A target ionisation energy among films that contain indium

Below, 15 films that contain indium are examined one at a time until one has an ionisation energy within 0.080 eV of 5.263 eV. Each ionisation energy is calculated with PBE in VASP.

For each candidate, the band gap from earlier calculations is as follows.

| candidate | crystal structure | film | band gap (eV) |
|---|---|---|---|
| ScInO3(100) | C2/m | 11.6 Å | 1.95 |
| Al3InP4(11-20) | P3m1 | 9.9 Å | 1.63 |
| Ga2InAsP2(100) | – | 8 Å, As at the surface | 1.25 |
| GaInS3(10-10) | R32 | 7.4 Å | 1.33 |
| GaInO3(100) | C2/m | 12.9 Å | 1.61 |
| AlIn4Sb3As2(11-20) | R3m | 9.0 Å | 0.77 |
| YInB2N4(010) | Cm | 5.8 Å | 0.80 |
| Sc3InN4(010) | C2/m | 6.5 Å | 0.97 |
| AlInSbP(11-20) | P3m1 | 6.5 Å | 0.81 |
| GaInSbP(11-20) | P3m1 | 6.4 Å | 0.34 |
| InAlN2(100) | Pna2_1 | 14.4 Å | 0.92 |
| GaIn2As3(100) | Imm2 | 6.4 Å | 0.50 |
| Ga4InAs5(100) | Imm2 | 6.2 Å | 0.42 |
| GaIn2As2P(100) | Imm2 | 8.4 Å | 0.99 |
| ScAl6In2N9(11-20) | – | 10 Å, Sc at the surface | 1.51 |

For films that contain indium, earlier results suggest that a larger band gap usually comes with a higher ionisation energy, and the search follows this. Starting with AlInSbP(11-20), we obtain 5.126 eV. The value lies below the target. The next candidate, InAlN2(100), has a larger band gap of 0.92 eV and yields 5.234 eV. This crystal is the one the search was for. It took two runs to find it.